### Among films with (100) faces: finding a crystal with a given work function

The question was which of 11 films with (100) faces had a work function of 3.68 eV, within 0.08 eV. We calculated the work function one candidate at a time, with LDA in SIESTA. Earlier work had computed the mean nearest-neighbour distance for all candidates. The values follow.

| candidate | crystal structure | film | mean nearest-neighbour distance (Å) |
|---|---|---|---|
| NbNi3(100) | Pmmn | 8.4 Å | 2.4640 |
| VO2(100) | rutile | 4.5 Å | 1.7819 |
| LiFeAs(100) | – | 8 Å, Li at the surface | 2.3853 |
| Li3Cu3Sb2(100) | – | 9 Å, Li at the surface | 2.5422 |
| Zr9Si4As2(100) | – | 11 Å, As at the surface | 2.6529 |
| ZrTiSi2(100) | Pmn2_1 | 9.2 Å | 2.4839 |
| Ni3Pt2(100) | – | 8 Å, Pt at the surface | 2.4764 |
| NiIrSi2(100) | Pmn2_1 | 3.5 Å | 2.2227 |
| BaNiAgP2(100) | I-4m2 | 8.2 Å | 2.4500 |
| Ir2SO3(100) | – | 9 Å, S at the surface | 1.9858 |
| Co2PtRe3B3(100) | – | 8 Å, Pt at the surface | 2.1423 |

We relied on a trend seen in films with (100) faces. Where the mean nearest-neighbour distance was larger, the work function was mostly smaller. The next candidate was picked on that basis.

The search began with VO2(100), which gave 5.41 eV.

Above the target. A crystal with a larger mean nearest-neighbour distance was needed. We took NiIrSi2(100) (2.2227 Å), which gave 4.67 eV.

The result was above the target. We chose Li3Cu3Sb2(100), whose mean nearest-neighbour distance was larger at 2.5422 Å. It gave 3.56 eV.

We drew a straight line through the last two results. It reached the target at a mean nearest-neighbour distance of about 2.5077 Å. The closest remaining candidate was ZrTiSi2(100) (2.4839 Å). It gave 3.69 eV.

That result lay within the tolerance. This was the crystal looked for, found after four runs.